### Matching a required minimum direct gap within crystals of space group P3m1 that contain sulfur

Using PBE in FLEUR, we calculate the minimum direct gap of 14 crystals of space group P3m1 that contain sulfur in sequence until one reaches 1.74 eV within 0.06 eV. Prior relaxation of the structures used PBEsol.

The following table gives the known mean atomic mass of every candidate.

<table>
<tr><th>candidate</th><th>mean atomic mass (u)</th></tr>
<tr><td>Zn2CdSe2S</td><td>72</td></tr>
<tr><td>Zn6TeSeS4</td><td>61</td></tr>
<tr><td>Cd4Hg2SeS5</td><td>91</td></tr>
<tr><td>LiInS2</td><td>46</td></tr>
<tr><td>Zn3CdS4</td><td>55</td></tr>
<tr><td>MgZn2SeS2</td><td>50</td></tr>
<tr><td>CdPbSeS</td><td>108</td></tr>
<tr><td>ZnHgS2</td><td>83</td></tr>
<tr><td>CaZn2SeS2</td><td>52</td></tr>
<tr><td>Cd3SeS2</td><td>80</td></tr>
<tr><td>Zn4TeSeS2</td><td>67</td></tr>
<tr><td>MgZnCdS3</td><td>50</td></tr>
<tr><td>CdHgS2</td><td>94</td></tr>
<tr><td>CaZn3S4</td><td>46</td></tr>
</table>

Prior data on crystals of space group P3m1 that contain sulfur link a higher mean atomic mass with a smaller minimum direct gap in most cases. This relation directs the search. The search begins with CdPbSeS. Its calculated minimum direct gap is 1.57 eV. To raise the result, the search moves to a lower mean atomic mass with CdHgS2 (94 u), which gives 0.27 eV. CdHgS2 departs from the rule of thumb, as its result lies further from the target. Factors beyond mean atomic mass play a role. To raise the result, the search moves to a lower mean atomic mass with MgZn2SeS2 (50 u), which gives 1.85 eV. The last two results, joined by a straight line, point to a mean atomic mass of roughly 53 u. CaZn2SeS2, with 52 u, is nearest among those left and returns 1.71 eV. With the target of 1.74 eV met, this crystal is the one sought, found after four runs.